At which isotropic strain does the band gap of KZnF3 (cubic perovskite) reach 3.85 eV, within 0.01 eV? I ran PBEsol calculations in the unnamed plane-wave code to find out. The settings we could run are -3, -2.4, -1.8, -1.2, -0.6 and 0 %. Nothing in between was computed.

Starting at 0 % gives 3.71 eV. The value from the first run is too low, and that run used the end setting of the range. So the only settings worth trying are on the opposite side. With -1.2 % the result is 3.80 eV. The last two runs, joined by a straight line, hit the target at roughly -1.87 %. -1.8 % is the nearest setting I can use, and it gives 3.85 eV. That is within the tolerance, so the search stops here.